The question here is at which biaxial strain in the (0001) plane the volume per atom of Ca2MgZn3O6 (R3) reaches 13.68 Å³, within 0.02 Å³. We answer it with PBE calculations in VASP. Calculations are possible at -3, -2, -1 and 0 %, and at no other settings.

At 0 %, the first calculation comes out at 13.98 Å³. The result so far is too high. Since stretching a crystal usually gives it more volume, the next run moves to -1 %, which gives 13.84 Å³.

A straight line through the last two runs reaches the target at about -2.1 %. The nearest available setting is -2 %, which gives 13.68 Å³. The result falls within the tolerance, which completes the search.